Using HSE06 in VASP 6.6.1, we search 11 crystals of two elements for one with a minimum direct gap of 2.34 eV, allowing a deviation of 0.20 eV. Candidates are calculated one at a time. The crystal structures were relaxed beforehand with PBE, a different method from the one used for these calculations.

Before the search begins, the mean atomic mass is known for every candidate. The table lists these values.

\begin{tabular}{lr}
\hline
candidate & mean atomic mass (u) \\
\hline
AlN (WC type) & 20.5 \\
Si5Ge (P2/m) & 35.5 \\
RuAs2 (Pnnm) & 83.6 \\
BeTe (zinc blende) & 68.3 \\
ZrO2 (P4\_2/nmc) & 41.1 \\
BeO (wurtzite) & 12.5 \\
CdS (P6\_3mc) & 72.2 \\
PtS (P4\_2/m) & 113.6 \\
NaCl (P6\_3/mmc) & 29.2 \\
SiGe (Imm2) & 50.4 \\
TiO2 (Pnma) & 26.6 \\
\hline
\end{tabular}

Among crystals of two elements, earlier results suggest that the minimum direct gap is mostly smaller when the mean atomic mass is higher. The search makes use of this trend. First, we calculate BeO. The result is 9.30 eV. The value lies above the target. We therefore choose a crystal with a higher mean atomic mass, namely RuAs2 (83.6 u), which gives 1.47 eV. Drawing a straight line through the previous two points, the target should be near a mean atomic mass of 75.7 u. The nearest remaining candidate is CdS, at 72.2 u, which gives 2.13 eV. The linear estimate from the last two results is a mean atomic mass of about 68.6 u. The closest remaining candidate is BeTe, with 68.3 u, and it yields 4.48 eV. After four runs, the search ends without a match. From the results so far and the rule that guided the search, the crystal we are looking for should have a mean atomic mass between 68.3 u and 72.2 u. However, none of the untried candidates falls in that range. The closest result was that of CdS, at 2.13 eV.